# Step by step: choosing the biaxial strain in the (11-20) plane for a wanted mean nearest-neighbour distance in CrN (WC type)

For CrN (WC type), we looked for the biaxial strain in the (11-20) plane at which the mean nearest-neighbour distance was 1.969 Å, give or take 0.004 Å. We ran AM05 in VASP at one setting after another. We could only run calculations at -2.4, -1.2, 0, +1.2 and +2.4 %, so we limited the search to these settings.

At +2.4 %, the first calculation gave 2.016 Å. At this point the value was too high. We knew that stretching a crystal usually moves its atoms apart, so we chose 0 % as the next setting, on the side that this pointed to. It gave 1.997 Å.

The last two runs defined a straight line, which met the target at about −3.5 %. We chose −2.4 % as the nearest setting, and it gave 1.957 Å. A linear estimate from the last two runs put the target near −1.7 %. We used −1.2 %, the closest setting we could take, and obtained 1.976 Å. We had run out of settings to try. The two neighbouring settings −2.4 % and −1.2 % bracketed the target of 1.969 Å, yet both missed the tolerance. Of the two, −1.2 % came closer, giving 1.976 Å. A linear estimate between them put the target at roughly −1.6 %.